## The density of MgZnIn4O8 (F-43m) as a function of biaxial strain in the (001) plane

We look for the biaxial strain in the (001) plane at which the density of MgZnIn4O8 (F-43m) reaches 6.112 g/cm³, within 0.009 g/cm³, using PET-OMat-S in UPET. Any run has to use one of -3, -2, -1 and 0 %.

A first run at 0 % returns 6.057 g/cm³.
Next comes −2 %, chosen because stretching a crystal usually lowers its density and the value so far is too low. This run gives 6.174 g/cm³.
Linearly, the last two runs point to about −0.9 %. Running at −1 %, the nearest available, yields 6.112 g/cm³.
This lies within the tolerance of the target, so the search ends after three runs.